# Setting share of Te replaced by Se so that Cd3HgTe3S (R3m) has the wanted formation energy

We look for the share of Te replaced by Se that brings the formation energy of Cd3HgTe3S (R3m) to -0.383 eV/atom, within 0.007 eV/atom, calculating each setting with PBEsol in the unnamed plane-wave code. Only the settings 0, 33.3, 66.7 and 100 % are available, so the search is limited to these values.

The first run, at 66.7 %, gives -0.432 eV/atom.

Too low so far. To learn which way to move, we add a run at 0 %, which gives -0.349 eV/atom.

Following a straight line through the two latest results, the target should lie near 27 %. The run at 33.3 %, the nearest setting, gives -0.387 eV/atom.

This meets the target of -0.383 eV/atom within the tolerance. The search is complete.